Task: among 13 crystals of space group Cm that contain sulfur, find one with a maximum zone-centre phonon frequency without LO shift of 298.63 cm⁻¹, within 7.00 cm⁻¹. Each candidate is calculated separately with PET-OMat-S+D3(BJ) in UPET 0.3.1.

The table below lists the mean nearest-neighbour distance of every candidate, taken from earlier calculations.

| candidate | mean nearest-neighbour distance (Å) |
|---|---|
| Al4Se3S | 2.402 |
| ZrHf3SeS7 | 2.549 |
| Ga2In2Se3S | 2.529 |
| Sn3Se2S4 | 2.613 |
| Mo3TeSeS4 | 2.443 |
| In3Se2S | 2.600 |
| Ga3Se2S | 2.409 |
| Al3Se2S | 2.384 |
| GaIn5Se5S | 2.584 |
| Sb6Te4Se3S2 | 2.869 |
| Sc2Sb2Te3S3 | 2.655 |
| As4Se3S3 | 2.428 |
| Sn5Se7S3 | 2.664 |

For crystals of space group Cm that contain sulfur, the mean nearest-neighbour distance and the maximum zone-centre phonon frequency without LO shift mostly move in opposite directions in earlier results, with a larger mean nearest-neighbour distance going with a lower maximum zone-centre phonon frequency without LO shift. The choice below follows this.

1. Starting with Al4Se3S, the result is 464.03 cm⁻¹.
2. Too high. A larger mean nearest-neighbour distance is needed, so Sn5Se7S3 (2.664 Å) is next, giving 295.62 cm⁻¹.

Here the search ends, since this is the crystal we wanted.